# Screening crystals that contain aluminium for a target formation energy

Which of 14 crystals that contain aluminium has a formation energy of -1.32 eV/atom, to within 0.10 eV/atom? To answer this, candidates are calculated one after another with r2SCAN, using VASP 6.6.1. Earlier calculations provide the mean nearest-neighbour distance for every candidate, as set out in the following table.

| candidate | structure | mean nearest-neighbour distance (Å) |
|---|---|---|
| Mn2AlGaPb2 | P4mm | 2.74 |
| Zr2Al3C4 | P6_3/mmc | 2.11 |
| AlNi | CsCl type | 2.48 |
| Al2AsP | P-4m2 | 2.40 |
| ZrTiAl4O10 | Amm2 | 1.87 |
| AlIn3Sb4 | P-43m | 2.75 |
| Sc2AlInN4 | P4mm | 2.13 |
| Al2GaBi2P | Imm2 | 2.50 |
| AlGaInAs3 | P3m1 | 2.48 |
| ScAlIn2O6 | Cm | 1.98 |
| AlWAsC | P3m1 | 2.13 |
| AlAg | R-3m | 2.79 |
| Al5CuIr | Cm | 2.57 |
| AlIn2Sb2As | I-4m2 | 2.68 |

For crystals that contain aluminium, a larger mean nearest-neighbour distance has mostly been accompanied by a higher formation energy in earlier results. This relation is used to direct the search. The first candidate is Al2AsP, whose formation energy comes out as -0.68 eV/atom. As the value is too high, the search moved to a smaller mean nearest-neighbour distance, taking Sc2AlInN4 (2.13 Å). The outcome was -1.33 eV/atom. The target is thus met by Sc2AlInN4, at -1.33 eV/atom.